**Setting the volume per atom of InAuS3 (Cc): a search over biaxial strain in the (001) plane**

The question is which biaxial strain in the (001) plane brings the volume per atom of InAuS3 (Cc) to 23.376 Å³, within 0.060 Å³. Calculations with PBEsol in GPAW answer it. The available settings are limited to -1.5, -0.75, 0, +0.75 and +1.5 %.

At 0 % the result is 23.120 Å³.

The result so far is too low, and stretching a crystal usually gives it more volume. This points to +0.75 %, which gives 23.411 Å³. The target was 23.376 Å³. This result is within tolerance, and the search stops here.